Matching a wanted electronic permittivity among crystals of space group P4mm

Which of 12 crystals of space group P4mm has an electronic permittivity of 5.21, within 0.07? We calculate the electronic permittivity for one candidate at a time, with PBE in VASP 6.6.1.

The minimum direct gap of every candidate is already known from earlier calculations. Here they are.

| candidate | minimum direct gap (eV) |
|---|---|
| HfPbO3 | 2.7 |
| CaZrO3 | 3.9 |
| CsRbClF | 4.8 |
| Li2TaNbO6 | 2.7 |
| Na2TaNbO6 | 2.5 |
| NaTi2BiO6 | 2.4 |
| SrCaTi2O6 | 2.5 |
| NaHf2BiO6 | 2.8 |
| KNbSO2 | 1.7 |
| TiPbSO2 | 1.5 |
| CaTiO3 | 2.9 |
| NaZr2BiO6 | 2.8 |

Earlier results give a useful hint, at least for crystals of space group P4mm. The minimum direct gaps and electronic permittivities mostly move in opposite directions. So a candidate with a larger minimum direct gap likely has a lower electronic permittivity. The first candidate is CaTiO3. Its electronic permittivity comes out at 4.82. Too low. Li2TaNbO6 has a smaller minimum direct gap, namely 2.7 eV, so it comes next. It gives 4.52. This goes the wrong way. Li2TaNbO6 did not follow the trend, which shows that the minimum direct gap alone does not decide. We continue. To bring the value up, we need a smaller minimum direct gap. NaTi2BiO6 has 2.4 eV and gives 5.20. The result is within the tolerance of the target value. This crystal is the answer.